For AlN (wurtzite), we search for the strain along [11-20] under uniaxial stress that gives a mean nearest-neighbour distance of 1.8976 Å within 0.0006 Å, using PET-OMat-S in UPET 0.3.1. A run is possible at -2.25, -1.5, -0.75 and 0 %, and at no setting in between or beyond.

Starting at 0 %, the calculation gives 1.9019 Å. The value so far is too high. Since stretching a crystal usually moves its atoms apart, the search moves to -1.5 %, which gives 1.8931 Å. A straight line through the two latest runs hits the target at roughly -0.73 %. At -0.75 %, the nearest available setting, the result is 1.8974 Å. That matches the target of 1.8976 Å within the tolerance, and the search ends after three runs.

The table below gives each run in the sequence in which it took place.

<table>
<tr><th>strain (%)</th><th>mean nearest-neighbour distance (Å)</th></tr>
<tr><td>0</td><td>1.9019</td></tr>
<tr><td>-1.5</td><td>1.8931</td></tr>
<tr><td>-0.75</td><td>1.8974</td></tr>
</table>